Which of 14 crystals of three elements has a formation energy of -1.328 eV/atom, to within 0.100 eV/atom, is determined by calculating one candidate after another with PW91 in SIESTA.

For all candidates, the mean atomic mass is available beforehand. The values are listed below.

| candidate | structure | mean atomic mass (u) |
|---|---|---|
| Al3Sb2P | I-4m2 | 59.24 |
| HgPtAs2 | R3m | 136.38 |
| Ta3Si5Ge8 | Pmm2 | 79.02 |
| Li12Ag3Hg | Pm-3m | 37.97 |
| Cu9Pt2Rh | P4/mmm | 88.75 |
| ZrWN2 | R-3m | 75.77 |
| Al3Cu2Ru5 | P2/m | 71.34 |
| Zn4HgS5 | R3m | 62.24 |
| ZrMoN2 | R-3m | 53.80 |
| Mg3ZnS4 | P3m1 | 33.32 |
| CsCaBr3 | cubic perovskite | 82.54 |
| NaNbO2 | P3m1 | 36.97 |
| Ba2SO5 | C2/m | 48.34 |
| Sr3AlN3 | P6_3/m | 47.41 |

Among crystals of three elements, earlier results indicate that the formation energy is mostly higher where the mean atomic mass is higher. This trend was used in selecting candidates.

Starting with Al3Sb2P, a value of -0.314 eV/atom is obtained.

With the result above the target, Mg3ZnS4 is selected next for its lower mean atomic mass of 33.32 u. This yields -1.391 eV/atom.

As this value lies within the tolerance of the target, the search among the crystals was concluded with this candidate.